The target was a volume per atom of 30.40 Å³, within 0.06 Å³, for Zn3HgTe4 (P3m1), to be reached by choosing the biaxial strain in the (11-20) plane. The calculations were done with Stillinger-Weber in LAMMPS. The calculations could be set up only at the following settings: -1.5, 0, +1.5 and +3 %.

A first run was made at 0 %, giving 29.62 Å³.

The value so far was too low. Since stretching a crystal usually gives it more volume, the next run used +3 %, which gave 30.41 Å³. Since this lay within the tolerance, the search was complete.